For Al2Cu (antifluorite), the question is which biaxial strain in the (001) plane brings the mean nearest-neighbour distance to 2.4282 Å, within 0.0010 Å. This is answered by calculations with EAM in LAMMPS. Runs are limited to -3, -2, -1 and 0 %, and no intermediate settings are available.

The initial calculation at 0 % yields 2.4542 Å.

So far the value is too high. It is known that stretching a crystal usually moves its atoms apart. The search therefore moves to -1 %, which gives 2.4455 Å.

A linear estimate from the last two results places the target near -3.0 %. We therefore run at -3 %, the closest available setting, and obtain 2.4288 Å.

This agrees with the target of 2.4282 Å within the tolerance, and the search ends after three runs.